## Searching among crystals of three elements for a chosen minimum direct gap

Which of 13 crystals of three elements has a minimum direct gap of 4.3 eV, within 0.1 eV? To answer this, LDA (VWN) calculations are run in FLEUR on one candidate after another. The crystal structures used here had been relaxed beforehand with r2SCAN+rVV10.

For all candidates the mean atomic mass is available in advance, as shown below.

| candidate | mean atomic mass (u) |
|---|---|
| SnPbF4 (C222_1) | 67.0 |
| PbICl (Pnma) | 123.2 |
| SnSb2Te4 (R-3m) | 124.7 |
| Ge4Te3Se (Pm) | 94.0 |
| Sc2CCl2 (P-3m1) | 34.6 |
| PbBi2Te4 (R-3m) | 162.2 |
| GeBi2Te4 (R-3m) | 143.0 |
| Pb2SeS (P4/nmm) | 131.4 |
| Pb3Te2Se (P-3m1) | 159.3 |
| HgGeS (P3m1) | 101.8 |
| W2TeSe3 (P3m1) | 122.0 |
| MoTeSe (P6_3mc) | 100.8 |
| SiHCl2 (P2_1/c) | 25.0 |

Among crystals of three elements, earlier results show that those with a higher mean atomic mass mostly have a smaller minimum direct gap. This trend guided the choice of candidates.

As a starting point, W2TeSe3 is calculated, giving a minimum direct gap of 1.1 eV.

As this is below the target, the next candidate is SiHCl2, whose mean atomic mass of 25.0 u is lower. Its calculation yields 4.3 eV.

Since this lies within the tolerance, the crystal in question is the one sought, and the search stops after two runs.